Using VASP with r2SCAN, we search for the biaxial strain in the (111) plane at which TiRuTe (half-Heusler) reaches a band gap of 1.02 eV, within 0.01 eV. Calculations are available only at the following settings: 0, +1.5, +3 and +4.5 %.

The first run, at +3 %, gives 0.80 eV. The result is too low, but one run says nothing about the direction. A second run at +4.5 % gives 0.73 eV.

Since the last step went the wrong way, we switch to the other side. At 0 % the result is 1.02 eV. This is within the tolerance of the target, so the search ends here.